**Determination of the strain along [11-20] under uniaxial stress at which GaAlP2 (P3m1) attains a specified band gap**

A value of the strain along [11-20] under uniaxial stress is sought for which GaAlP2 (P3m1) has a band gap of 1.52 eV, within 0.01 eV. The band gap is calculated with r2SCAN using the unnamed plane-wave code. The available settings are restricted to -3, -2, -1 and 0 %.

At −1 %, a value of 1.72 eV is obtained.

This is too high. Since one run does not show which direction to take, a second run is made at −2 %, giving 1.63 eV.

The last two runs, joined by a straight line, put the target at roughly −3.2 %. The run is made at −3 %, the nearest available setting, and gives 1.52 eV.

The target of 1.52 eV is thus reached within the tolerance, and the search ends here.